At which pressure does the band gap of AlN (rock salt) reach 4.60 eV, within 0.01 eV? Calculations with PBEsol in VASP 6.6.1 answer this. The available settings are 0, 1.5, 3 and 6 GPa, and no others can be run.

The first setting is 3 GPa, and it gives 4.65 eV. That is too high. One run does not show which way to go, so a second run is made at 0 GPa. It gives 4.54 eV.

A linear estimate from the last two runs points to about 1.6 GPa. The closest setting on offer is 1.5 GPa. It gives 4.60 eV. This is within the tolerance, and the search ends after three runs.